At which pressure does the lattice parameter c of Ru (hcp) come to 4.2575 Å, within 0.0010 Å? This is found out here by a series of calculations with revTPSS, carried out in VASP 6.6.1. It should be kept in mind that runs are possible at 0, 2, 4 and 8 GPa and at no other settings.

First, the calculation is run at 2 GPa, giving 4.2646 Å. So far the result is too high. It is known that pressure usually shortens the lattice parameters. Accordingly, 4 GPa is tried next, and 4.2575 Å is obtained. The target is therefore met within the tolerance, and the search ends here after two runs.